### Which of the crystals of space group R-3m that contain fluorine has the wanted maximum zone-centre phonon frequency without LO shift

Which of 11 crystals of space group R-3m that contain fluorine has a maximum zone-centre phonon frequency without LO shift of 129.84 cm⁻¹, within 20.00 cm⁻¹? The maximum zone-centre phonon frequency without LO shift is calculated for one candidate at a time. The calculations use PET-MAD-S 1.6 in UPET 0.3.1.

For each candidate, the mean atomic mass is known in advance. It is shown below.

| candidate | mean atomic mass (u) |
|---|---|
| NaYF4 | 31 |
| Ga2SbF | 70 |
| Na6AlGaF12 | 23 |
| Li4AgF5 | 23 |
| Li4CuF5 | 19 |
| AlGaAg6F12 | 49 |
| KClF2 | 28 |
| Li4AuF5 | 32 |
| BaMgCl2F2 | 45 |
| Ag4AsF | 88 |
| BaCdCl2F2 | 60 |

Earlier results cover crystals of space group R-3m that contain fluorine. In them, the maximum zone-centre phonon frequency without LO shift is mostly lower where the mean atomic mass is higher. This helps decide which candidate to try.

The search begins with BaCdCl2F2. The maximum zone-centre phonon frequency without LO shift is 255.38 cm⁻¹. This lies above the target. A higher mean atomic mass should help. Ga2SbF is taken next, with a mean atomic mass of 70 u. The result is 135.16 cm⁻¹. This crystal meets the target of 129.84 cm⁻¹. The search is complete.